# Identification of a crystal with a prescribed maximum lasting d-shell moment among crystals of the CsCl type

Which of 9 crystals of the CsCl type has a maximum lasting d-shell moment of 0.38 μB, to within 0.04 μB, is determined by calculating one candidate after another with PBEsol+DMFT in w2dynamics 1.1.5 on the bands of Quantum ESPRESSO 7.5. All calculations were performed on structures previously relaxed with r2SCAN. The calculations assume a paramagnet at 600 K.

Values of maximum instantaneous d-shell moment from earlier calculations are given below for all candidates.

```
candidate  max. instantaneous moment of a d shell (μB)
VPt                                              2.435
TaPd                                             0.844
PtRu                                             1.667
NiSn                                             0.928
VRh                                              2.159
VRe                                              1.755
AgRu                                             1.697
GaRh                                             1.172
CoMo                                             1.830
```

For crystals of the CsCl type, a larger maximum instantaneous d-shell moment has been found in earlier results to go mostly with a larger maximum lasting d-shell moment, and the selection was guided accordingly.

The search is started with VRh, which gives 1.15 μB. This result is too high, so a crystal with a smaller maximum instantaneous d-shell moment is taken next: PtRu, with a maximum instantaneous d-shell moment of 1.667 μB. It gives 0.40 μB. This is within the tolerance of the target, 0.38 μB, and this crystal is therefore identified as the one sought. The search ended after two runs.